This entry searches 12 films with (100) faces that contain nitrogen for one with an electron affinity of 1.762 eV, within 0.100 eV. Candidates are calculated one by one with LDA in CP2K. The crystal structures come from an earlier relaxation with PBEsol.

The band gap of each candidate is known from earlier calculations. The table lists them.

```
candidate          crystal structure                    film  band gap (eV)
Sc3AlN4(100)                  I4/mmm                  11.0 Å          0.331
Sc2Al2InN5(100)                 C2/m                   8.8 Å          0.216
Sc2AlN3(100)                  Cmc2_1                   5.3 Å          0.876
SiGeN2O(100)                    P2_1                   4.8 Å          2.749
InAlN2(100)                   Pmn2_1                   9.9 Å          1.341
NaN3(100)                       C2/m                  11.8 Å          4.025
Zn2GaPN4(100)                    I-4                   8.9 Å          0.716
GaAlN2(100)                   Pmn2_1                   6.3 Å          2.317
Mg2SiSnN4(100)                   I-4                   9.4 Å          0.158
Al2Ga2P2NCl3(100)                  –  10 Å, N at the surface          2.010
AlIn2N3(100)                  Cmc2_1                  15.3 Å          0.876
AlGaInN3(100)                   C2/m                  22.5 Å          0.156
```

For films with (100) faces that contain nitrogen, earlier results indicate that the electron affinity is mostly smaller where the band gap is larger. The search uses this to decide which candidate to try. First candidate: Zn2GaPN4(100), with 5.803 eV. The result is above the target. NaN3(100) has a larger band gap (4.025 eV) and is tried next. It gives 1.757 eV. This is the crystal searched for. The search ends.